### Matching a chosen band gap within crystals that contain chlorine

We are looking for a crystal with a band gap of 1.022 eV, give or take 0.060 eV, among 16 crystals that contain chlorine. Each candidate is calculated in turn with PBE+rVV10L, using VASP. These runs used structures relaxed previously with PBE+D3(BJ). Known values of mean atomic mass for all candidates:

| candidate | structure | mean atomic mass (u) |
|---|---|---|
| VCl2 | C2/m | 40.61 |
| ZrTiN2Cl2 | Pmm2 | 39.67 |
| InCuCl2F2 | P4mm | 47.88 |
| ZrCl2 | R3m | 54.04 |
| ZrHfCl8 | P2 | 55.33 |
| Sb2PI2Cl | Pmc2_1 | 93.96 |
| Sb2AsI2Cl | Pmc2_1 | 101.28 |
| ZrSnN2Cl2 | Pmm2 | 51.47 |
| VInN2Cl2 | Cm | 44.11 |
| Zr2TiSnN4Cl4 | Fmm2 | 45.57 |
| BiSb2I2Cl | Pmc2_1 | 123.62 |
| ScTaBi2Cl2 | P2/m | 119.13 |
| LuCuCl2F2 | P4mm | 57.90 |
| CuBiCl4 | C2/m | 69.05 |
| AuBiCl4 | C2/m | 91.29 |
| ScTaSb2Cl2 | P2/m | 90.05 |

Previous results suggest that, for crystals that contain chlorine, the band gap is mostly smaller where the mean atomic mass is higher. Candidates are picked with this in mind.

A first run on ZrCl2 returns a band gap of 0.816 eV.

The value falls short, so we pick InCuCl2F2, with a lower mean atomic mass of 47.88 u. Result: 0.000 eV.

Against expectation, InCuCl2F2 lands further from the target. Mean atomic mass is evidently not the only factor, and the search continues. Since that is too low, ZrTiN2Cl2 is run next for its lower mean atomic mass (39.67 u). It gives 1.010 eV.

This crystal is the one sought, and the search ends.